The question was which pressure brings the mean nearest-neighbour distance of Mg2Sn (antifluorite) to 2.834 Å, give or take 0.005 Å. I answered it with PBE+D3(BJ) runs in Quantum ESPRESSO. We can only run it at 0, 1.5, 3, 4.5 and 6 GPa.

First I tried 0 GPa. The result was 2.906 Å. We are too high at this point. It is known that pressure usually brings the atoms closer together. That points to 1.5 GPa, which gives 2.876 Å. Drawing a straight line through the last two points gives about 3.6 GPa. The closest I could run was 3 GPa, which gave 2.849 Å. A straight line through the last two runs reaches the target at about 3.8 GPa. The nearest available setting is 4.5 GPa. It gave 2.825 Å. 3 GPa and 4.5 GPa are neighbours among the settings. The target of 2.834 Å lies between their results, but neither is within the tolerance. The closest is 4.5 GPa, with 2.825 Å. A straight line between the two reaches the target at about 3.9 GPa.